**Which of the crystals that contain copper has the target density?**

Using PBEsol in VASP, we go through 10 crystals that contain copper one by one, looking for a density of 5.5 g/cm³ within 0.2 g/cm³.

The following table gives the known mean atomic mass of each candidate.

```json
[
  {"candidate": "VCu3SeS3", "structure": "R3m", "mean atomic mass (u)": 52},
  {"candidate": "CuAuSn2", "structure": "Pnnm", "mean atomic mass (u)": 124},
  {"candidate": "ScIn2Cu3O6", "structure": "P-3m1", "mean atomic mass (u)": 47},
  {"candidate": "Nb2Al3CuRu4", "structure": "Amm2", "mean atomic mass (u)": 73},
  {"candidate": "Cu2Ge", "structure": "P4/nmm", "mean atomic mass (u)": 67},
  {"candidate": "GaInCuO4", "structure": "R3m", "mean atomic mass (u)": 45},
  {"candidate": "Mn2CuAgP2", "structure": "Pmm2", "mean atomic mass (u)": 57},
  {"candidate": "In6Ni2CuAg3Au3", "structure": "R3", "mean atomic mass (u)": 119},
  {"candidate": "Cu2PtRh", "structure": "P3m1", "mean atomic mass (u)": 106},
  {"candidate": "CuP2HO6", "structure": "R32", "mean atomic mass (u)": 22}
]
```

To pick the next candidate, it helps that in earlier results for crystals that contain copper, those with a higher mean atomic mass mostly had a higher density.

First up is Cu2PtRh, with a density of 13.5 g/cm³. Being too high, this points towards a lower mean atomic mass. The candidate CuP2HO6, with a mean atomic mass of 22 u, gives 5.0 g/cm³. Below the target. GaInCuO4 has a higher mean atomic mass, 45 u, and gives 6.4 g/cm³. The search stops here without a match. Going by the results so far and the rule that guided the search, the crystal we are after should have a mean atomic mass between 22 u and 45 u, but none of the candidates not yet tried falls in that range. The closest result came from CuP2HO6, at 5.0 g/cm³. This took three runs in total.